I looked for the pressure at which Zr2HfO6 (P-3m1) has a volume per atom of 10.99 Å³, allowing 0.02 Å³ either way, using PBE in VASP 6.6.1. Please keep in mind that the runs are restricted to 0, 2, 4 and 8 GPa.

The first run, at 0 GPa, gave 11.07 Å³.

It is known that pressure lowers the volume per atom. As the value was too high, the next run used 4 GPa, and the result was 10.90 Å³.

Drawing a straight line through the last two results, one arrives at about 1.9 GPa. The closest setting available is 2 GPa, and it gave 10.98 Å³.

With this result the target is met within the tolerance, after three runs.